### Target in-plane stress for NaSrTa2O6 (Cmmm): search over biaxial strain in the (001) plane

For NaSrTa2O6 (Cmmm), the biaxial strain in the (001) plane giving an in-plane stress of −5.8 GPa within 0.6 GPa is located by calculations with LAK in VASP. Calculations are available only at the following settings: -2, -1, +1 and +2 %.

Run 1 is made at +2 % and gives 5.9 GPa. It is known that more stretching needs more tensile stress. As the value was too high, the search moved to +1 %, and the result was 2.7 GPa.

From a straight line through the two latest runs, the target lies at about −1.7 %. The nearest setting available is −2 %. It gives −5.7 GPa. This lies within the tolerance of the target value, and the search ends here.

Table of all runs, listed in the order in which they were carried out:

```
strain (%)  in-plane stress (GPa)
2                             5.9
1                             2.7
−2                           −5.7
```